Our aim was to tune the pressure until the density of WMoO6 (P4/mmm) came within 0.010 g/cm³ of 5.800 g/cm³. All runs were done in CP2K 2026.2 with PBEsol. The runs were limited to 0, 4, 8 and 12 GPa, so no other settings were available to us.

We started at 8 GPa and got 5.886 g/cm³. Since pressure raises the density and our value was too high, it made sense to try 4 GPa next. That run gave 5.797 g/cm³. We stopped here, since this result is within the tolerance. In total the search took two runs.